Screening crystals that contain lutetium for a chosen minimum direct gap

One at a time, 9 crystals that contain lutetium are calculated with optB88-vdW in SIESTA until one has a minimum direct gap of 0.683 eV, within 0.100 eV. Before these calculations, all structures had been relaxed with PBE. The table lists the known mean atomic mass of every candidate.

```
candidate           mean atomic mass (u)
La2LuAlO6 (P4/mmm)                 57.58
LaLuO3 (P-3m1)                     72.38
Lu2In3N5 (Immm)                    76.44
LuScO3 (P-3m1)                     53.58
LuAlO3 (P-3m1)                     49.99
LuAgPF (R3m)                       83.20
LuCuPF (R3m)                       72.12
LuYO3 (P-3m1)                      62.37
LaLu2NbO7 (Cmcm)                   63.07
```

For crystals that contain lutetium, earlier results link a higher mean atomic mass to lower values of minimum direct gap in most cases, which guides the choice of candidate. The first candidate is LuYO3, with a minimum direct gap of 4.179 eV. The value is too high, so LuAgPF is tried next for its higher mean atomic mass of 83.20 u. It gives 0.742 eV. The search therefore ends here with the crystal sought.